Which share of Ag replaced by K gives AgBr (rock salt) the wanted bulk modulus

The task was to set the share of Ag replaced by K so that AgBr (rock salt) had a bulk modulus of 38.3 GPa, within 2.0 GPa. Calculations with PBEsol in Quantum ESPRESSO answered it. The answer had to come from runs at 0, 25, 75 and 100 %. Those were the only settings allowed.

A first run at 0 % came out at 52.9 GPa. The first run sat at the edge of the available settings, and its value came out too high. That left one side to search. 75 % came next and gave 20.9 GPa.

Fitting a straight line to the last two points gave about 34 %. At 25 %, the nearest available setting, the value was 38.4 GPa. This lay within the tolerance of the target, so we stopped.